At which strain along [001] under uniaxial stress does the Fermi velocity of ZrTaCN (P4/mmm) reach 8.526 ×10⁵ m/s, within 0.020 ×10⁵ m/s? LDA calculations in Quantum ESPRESSO 7.5 answer this. Before the property calculations, each structure was relaxed with r2SCAN. Runs can be done only at -0.8, 0, +0.8 and +1.6 %.

Starting point: 0 %, giving 8.659 ×10⁵ m/s. The result is above the target, and the direction to move is not yet known. A run at +1.6 % gives 8.353 ×10⁵ m/s. From a straight line through the last two points, the target lies at about +0.70 %. At +0.8 %, the nearest available setting, the run gives 8.519 ×10⁵ m/s. The result is close enough to 8.526 ×10⁵ m/s, and the search ends here.